Films with (010) faces with a given minimum direct gap

Target: a minimum direct gap of 1.083 eV (within 0.100 eV) among 10 films with (010) faces. Candidates are calculated one at a time with PBEsol using VASP.

Earlier calculations give the mean nearest-neighbour distance of each candidate, listed below.

| candidate | crystal structure | film | mean nearest-neighbour distance (Å) |
|---|---|---|---|
| Ca2Si2As3Br3(010) | Cm | 6.2 Å | 2.4968 |
| Y3AlO6(010) | Cm | 3.5 Å | 1.9723 |
| Ru2Te3Se(010) | – | 13 Å, Se at the surface | 2.5534 |
| LaAsTe(010) | Pnma | 8.3 Å | 2.7907 |
| MgCd3Se2S2(010) | Cm | 8.4 Å | 2.4807 |
| HfSnO4(010) | P2_1/m | 3.4 Å | 1.9801 |
| MgZnO2(010) | Pmmn | 6.4 Å | 2.1021 |
| Hg2SeS(010) | Cm | 10.6 Å | 2.5282 |
| GaIn2SbAs2(010) | Cm | 4.3 Å | 2.5175 |
| ZrHfO4(010) | Pmmn | 5.4 Å | 2.0639 |

Earlier results for films with (010) faces show that those with a larger mean nearest-neighbour distance mostly have a smaller minimum direct gap. This trend guides the choice of candidates, and it applies only to films with (010) faces.

1. The search begins with GaIn2SbAs2(010), whose minimum direct gap comes out at 1.419 eV.
2. The next candidate, Ru2Te3Se(010), has a larger mean nearest-neighbour distance of 2.5534 Å and gives 0.473 eV.
3. This is too low, so a crystal with a smaller mean nearest-neighbour distance is next: Hg2SeS(010), with 2.5282 Å. It gives 0.697 eV.

Search result: none. The expected mean nearest-neighbour distance lies between 2.5175 Å and 2.5282 Å, according to the search rule and the values computed so far. None of the untried candidates has a mean nearest-neighbour distance in this range. The closest value, 1.419 eV, belongs to GaIn2SbAs2(010).